This section records a search for the biaxial strain in the (001) plane at which the volume per atom of Hf2Au (I4/mmm) equals 20.44 Å³ to within 0.02 Å³. All runs used PBE+rVV10L in VASP. My runs can be set up at 0, +0.8, +1.6 and +2.4 % and nowhere else.

At 0 %, the first run gives 20.32 Å³. The current value is too low. From physics, stretching a crystal usually gives it more volume. The next setting is therefore +1.6 %, and there the value is 20.54 Å³.

A straight line through the last two runs reaches the target at about +0.87 %. The nearest setting available is +0.8 %, which gives 20.43 Å³. With this result the search is finished, after three runs in total.